Calculations with PBE in VASP are used to find the biaxial strain in the (0001) plane at which ScGaN2 (P3m1) has a band gap of 2.225 eV, within 0.050 eV. The available settings are limited to -3, -1.5, 0, +1.5 and +3 %.

The first run, at -3 %, gives 2.376 eV. The first run was made at one end of the available settings, and its value was too high. Only settings on one side remain, so 0 % was run next. It gave 2.047 eV. A straight line through the last two runs reaches the target at about -1.6 %. The nearest available setting, -1.5 %, gives 2.253 eV. With this, 2.225 eV is reached within the tolerance, and no further setting is tried.